Controlling the volume per atom of Cs2PbCl6 (Fm-3m) through the strain along [111] under uniaxial stress

Calculations with PBE in VASP were used to establish the strain along [111] under uniaxial stress at which Cs2PbCl6 (Fm-3m) attained a volume per atom of 35.68 Å³, with a tolerance of 0.02 Å³. The grid of settings comprised 0, +0.75, +1.5 and +2.25 % only.

At 0 %, the initial calculation yielded 35.27 Å³.
Because stretching a crystal usually gives it more volume, and the result up to that point was too low, +1.5 % was chosen next. It gave 35.54 Å³.
A straight line through the last two runs reached the target at about +2.28 %. The nearest available setting was +2.25 %, which gave 35.69 Å³.
The result met the target of 35.68 Å³ within the tolerance, so no further runs were made.